Tuning the density of YAgSn (P6_3mc) by biaxial strain in the (0001) plane

This study addressed the biaxial strain in the (0001) plane required for a density of 7.31 g/cm³ in YAgSn (P6_3mc), within 0.02 g/cm³. The density was calculated with PBEsol using VASP. Only the settings 0, +1.2, +2.4 and +3.6 % were available for the calculations.

A first calculation was performed at +1.2 % and yielded 7.50 g/cm³. It is known that stretching a crystal usually lowers its density. As the current value was too high, +2.4 % was tried next and yielded 7.38 g/cm³. Drawing a straight line through the last two points gave an estimate of about +3.1 %. The nearest available setting was +3.6 %, which gave 7.26 g/cm³. Although the target of 7.31 g/cm³ lay between the results for the neighbouring settings +2.4 % and +3.6 %, neither was within the tolerance, and the search therefore found no suitable setting. The best result was 7.26 g/cm³, for +3.6 %. Interpolating linearly between the two gave an estimate of about +3.1 %.